# Screening crystals that contain strontium for a given transverse speed of sound

Which of 12 crystals that contain strontium has a transverse speed of sound of 2.59 km/s, within 0.05 km/s? Candidates are calculated one at a time with MACE-MPA-0 in MACE 0.3.16.

Known values of mean atomic mass for each candidate are given in the table.

| candidate | mean atomic mass (u) |
|---|---|
| SrCaHf2O6 (Pmm2) | 58.07 |
| SrPbO2 (P-3m1) | 81.70 |
| BaSrZrTiO6 (F-43m) | 46.00 |
| BaSrZr2O6 (Amm2) | 50.34 |
| SrMgS2 (R-3m) | 44.01 |
| SrSn2PbO6 (P4/mmm) | 62.82 |
| SrPtTeO6 (P312) | 56.25 |
| Sr2ZrHfO6 (P4mm) | 54.09 |
| Sr4As2O (I4/mmm) | 73.76 |
| BaSrHfSnO6 (P4/mmm) | 61.81 |
| Sr3ZrTiRuO9 (P3m1) | 43.13 |
| SrHf2PbO6 (Pmm2) | 74.78 |

Earlier results for crystals that contain strontium show that those with a higher mean atomic mass mostly have a lower transverse speed of sound. This was used to guide the choice.

The first candidate is Sr3ZrTiRuO9, with a transverse speed of sound of 3.70 km/s. The value exceeds the target. Next is BaSrHfSnO6, whose mean atomic mass is higher, at 61.81 u. The result is 3.56 km/s. Because the result is too high, SrPbO2 is calculated next, as its mean atomic mass of 81.70 u is higher. It gives 1.81 km/s. A straight line through the last two results puts the target at a mean atomic mass of about 72.83 u. Of the crystals left, Sr4As2O comes nearest, at 73.76 u, and gives 2.56 km/s. Since the result agrees with 2.59 km/s, this crystal is the one that was looked for.